The question is which pressure gives ZnTe (wurtzite) a Grüneisen parameter of 0.482, within a tolerance of 0.020. Each step is a calculation with PBEsol, carried out in VASP. Because runs can only be performed at 0, 1.5, 3 and 4.5 GPa, the question comes down to choosing among these settings.

To begin with, a run at 1.5 GPa gives 0.720. This result is above the target, and one run alone cannot show which way the setting should move, so the next run is made at 0 GPa, giving 0.838. A straight line through the last two runs reaches the target at about 4.5 GPa. The nearest available setting is 4.5 GPa, which gives 0.495. With that, the target of 0.482 is met within the tolerance, and three runs turned out to be enough.